The search described below seeks the pressure at which ReMoTe4 (P-6m2) has a density of 9.047 g/cm³, within 0.030 g/cm³, with every run done with rev-vdW-DF2 in VASP. Runs are available at 0, 1, 2 and 3 GPa and at no other settings, which means the setting in question can only be one of these.

The initial run is made at 3 GPa and gives 9.227 g/cm³.

It is known that pressure raises the density. With the current value too high, this pointed the search toward 2 GPa, and the run there gave 9.041 g/cm³.

This lies within the tolerance, so the search ends here after two runs.

An interpolation between the runs places the exact value of 9.047 g/cm³ at roughly 2.03 GPa.